Target: an effective hole mass of 0.27 mₑ, within 0.05 mₑ, from a pool of 12 crystals that contain aluminium. Each run covers one candidate, using PBEsol in CP2K. Structural relaxation was done separately, with PBE.

From earlier calculations, the minimum direct gap of every candidate is already known:

\begin{tabular}{lrr}
\hline
candidate & structure & minimum direct gap (eV) \\
\hline
Al6GaSb7 & R3m & 0.53 \\
SrTiAl2O6 & R32 & 1.96 \\
BaHfAl2O6 & R3 & 4.21 \\
Al6GaP7 & R3m & 1.99 \\
Y2ScAlN4 & P-42m & 0.77 \\
Y2Al3BN6 & P3m1 & 1.67 \\
Al3In3As2P4 & Cm & 1.07 \\
Al5Sb4As & Imm2 & 0.86 \\
Al2AsP & C2 & 1.43 \\
YAl3B2N6 & P3m1 & 2.47 \\
LaSc2AlO6 & R32 & 3.50 \\
LuScAl2O6 & Pmma & 3.66 \\
\hline
\end{tabular}

Guiding the search is a trend seen earlier in crystals that contain aluminium, whose members with a larger minimum direct gap mostly show a larger effective hole mass. Starting from LuScAl2O6, the calculated effective hole mass is 1.22 mₑ. Above target, so we choose a smaller minimum direct gap. Al2AsP (1.43 eV) gives 0.28 mₑ. That matches the target of 0.27 mₑ, and the search among crystals stops here.